The question here is at which pressure the mean nearest-neighbour distance of TaNbN2 (Pmm2) reaches 2.2003 Å, within 0.0010 Å. I answered it with PBEsol calculations in VASP. I could run the calculations only at the following settings: 0, 1.5, 3 and 6 GPa.

The starting point was 0 GPa, where the value came out as 2.2088 Å. The last result was too high, and because pressure usually brings the atoms closer together, the following run used 1.5 GPa. It returned 2.2058 Å.

A linear estimate from the last two results puts the target near 4.2 GPa. I used the closest available setting, 3 GPa, which gave 2.2030 Å. Since the value moved toward the target but fell short, I went further, to 6 GPa, and obtained 2.1973 Å. The search ended without a match. The target of 2.2003 Å falls between the results for the neighbouring settings 3 GPa and 6 GPa, but both lie outside the tolerance. I report 3 GPa as the closest, at 2.2030 Å, and linear interpolation places the target near 4.4 GPa.